Which of 11 crystals that contain tin has a formation energy of -2.1337 eV/atom, within 0.1000 eV/atom? The formation energy is calculated for one candidate at a time. The calculations use SevenNet-l3i5 in SevenNet. For each candidate, the mean atomic mass is known in advance. It is shown below.

| candidate | structure | mean atomic mass (u) |
|---|---|---|
| GeSnPb3C3 | Pmm2 | 106 |
| La2ZnSnO6 | P4/mmm | 56 |
| BaSrTiSnO6 | P4mm | 49 |
| SiSn | P-3m1 | 73 |
| ZnCuSn2O4 | P4mm | 54 |
| Ni3Sn | I4/mmm | 74 |
| SrCaSn2O6 | Imm2 | 46 |
| Au8Sn | I4/mmm | 188 |
| NaLaSn2O6 | I-42m | 50 |
| Li2In2Sn2Sb3As | Fmm2 | 92 |
| Mg2Ge3Sn3O8 | Pm | 47 |

For crystals that contain tin, earlier results link two properties. When the mean atomic mass is higher, the formation energy is mostly higher. The search follows this trend. The first candidate is BaSrTiSnO6. Its formation energy comes out at -2.6466 eV/atom. The result is below the target. A crystal with a higher mean atomic mass is needed. SiSn has a mean atomic mass of 73 u, and it gives 0.1713 eV/atom. A linear estimate from the last two results gives a mean atomic mass of about 53 u. ZnCuSn2O4 is nearest among those left. Its mean atomic mass is 54 u, and it gives -1.0829 eV/atom. That is too high. So the next crystal should have a lower mean atomic mass. The choice is NaLaSn2O6, with a mean atomic mass of 50 u. It gives -2.0856 eV/atom. This is the crystal we were looking for.